Calculations with PBE in VASP are used to find the pressure at which Al12CuRu (Amm2) has a lattice parameter c of 6.55 Å, within 0.01 Å. Runs are restricted to 0, 2.5, 5 and 10 GPa.

The first run, at 0 GPa, gives 6.65 Å. Because pressure usually shortens the lattice parameters, and the value so far is too high, the search was moved to 5 GPa. A value of 6.55 Å was found. The tolerance is met, and the search is concluded after two runs.